### Finding the pressure that gives Ir (fcc) a chosen Drude plasma energy

This search uses PBEsol in Quantum ESPRESSO 7.5 to find the pressure at which Ir (fcc) reaches a Drude plasma energy of 10.811 eV within 0.010 eV. The available settings are 0, 2.5, 5 and 7.5 GPa. Any answer therefore has to be one of these values.

To start, we try 0 GPa, which gives 10.750 eV.

We started at the edge of the range of settings. That result was too low, which left only the settings on one side as candidates. Of these, 2.5 GPa came next, with a result of 10.816 eV. This meets the target within the tolerance, and the search stops here. All together, two runs were made.